The aim of this numerical experiment is to find the pressure at which the Poisson's ratio of SiC (wurtzite) reaches 0.175, within 0.001, using PBEsol calculations in Quantum ESPRESSO. Within the present set of calculations, the setting can take only the values 0, 2, 4 and 6 GPa, and values in between are not accessible.

The search opens with a run at 6 GPa, which gives 0.195. With the first run placed at the outermost setting and its result above the target, every remaining candidate lies on one side. The next step is 4 GPa, and it gives 0.188. Drawing a straight line through the two most recent results, we estimate that the target is reached near 0.3 GPa. We therefore run at 0 GPa, the closest available setting, and obtain 0.175. The result therefore agrees with the target of 0.175 within the tolerance, and no further runs are needed.